Calculations with r2SCAN, performed in VASP 6.6.1, are used to find the biaxial strain in the (0001) plane at which AgPtRu2 (P3m1) has a density of states near the Fermi level of 0.65 states/eV per atom, allowing a deviation of 0.01 states/eV per atom. Calculations are available only at the settings -3, -1.5, 0, +1.5 and +3 %.

The initial run is made at 0 % and gives 0.67 states/eV per atom. The value is above the target, and one result alone does not indicate the direction to go. A second run at -3 % gives 0.63 states/eV per atom. A linear estimate from the last two results places the target near -1.5 %. The closest setting that can be used is -1.5 %, and it yields 0.65 states/eV per atom. This is close enough to the target of 0.65 states/eV per atom, and the search stops.

The table below lists all runs described above, in the order in which they were carried out.

| strain (%) | DOS within 0.4 eV of the Fermi level (states/eV per atom) |
|---|---|
| 0 | 0.67 |
| -3 | 0.63 |
| -1.5 | 0.65 |